Which of 13 crystals of four elements has a formation energy of -2.23 eV/atom, within 0.10 eV/atom? The search answers this by calculating one candidate at a time with MACE-MPA-0+D3(BJ) in MACE.

Earlier calculations give the volume per atom for every candidate. They are listed below.

| candidate | structure | volume per atom (Å³) |
|---|---|---|
| SrCaSn2O6 | Fm-3m | 13.42 |
| ScInCu2O4 | C2/m | 13.41 |
| Ba2ZrTiO6 | P4mm | 14.18 |
| MgZnSn2O6 | R3 | 11.55 |
| Mg6SiGeSn | Imm2 | 22.02 |
| Zn4Si3GeSb8 | P-4 | 27.52 |
| BaHfSb2O8 | P-3m1 | 17.94 |
| BaSc2SnO6 | R32 | 13.72 |
| MgHf2ZnO6 | R3 | 11.61 |
| Zr2SiGeO8 | R3m | 25.11 |
| In7As2P3N2 | Cm | 23.07 |
| ZnPbTeSe | R3m | 32.36 |
| KNa2AgO2 | I4mm | 18.22 |

For crystals of four elements, earlier results link volume per atom and formation energy. A higher value of one mostly comes with a higher value of the other. The choice of candidates follows this. A first calculation for Mg6SiGeSn yields a formation energy of -0.19 eV/atom. The target is lower than this. A smaller volume per atom is needed. MgHf2ZnO6, with 11.61 Å³, yields -3.11 eV/atom. The last two results define a straight line. It reaches the target at a volume per atom of about 14.75 Å³. Ba2ZrTiO6 is nearest among those left, at 14.18 Å³, and it gives -3.39 eV/atom. Ba2ZrTiO6 does not follow the rule of thumb. Its result lies further from the target. Clearly the volume per atom is not the whole story, and the search continues. As the result was too low, KNa2AgO2 followed, with a larger volume per atom of 18.22 Å³. It gave -1.14 eV/atom. A linear estimate from the last two results gives a volume per atom of about 16.26 Å³. The closest remaining candidate is BaHfSb2O8, with 17.94 Å³. Its result is -2.23 eV/atom. This is within the tolerance. This crystal is the one sought.